The biaxial strain in the (100) plane at which InSb (Immm) reaches the wanted mean nearest-neighbour distance

In this part we want to find the biaxial strain in the (100) plane at which the mean nearest-neighbour distance of InSb (Immm) reaches 2.9801 Å, within 0.0020 Å. To answer this we ran calculations with PBEsol in GPAW 26.7.0. Only the settings -1.5, -1, -0.5 and 0 % were possible for the runs.

The first run, at 0 %, gives 2.9952 Å. So far the value is too high. We know that stretching a crystal usually moves its atoms apart, so the next step was -1 %, which gave 2.9651 Å. The linear estimate from the last two runs is about -0.50 %. We used -0.5 %, the nearest available setting, which gives 2.9801 Å. This meets the target of 2.9801 Å within the tolerance, which ends the search.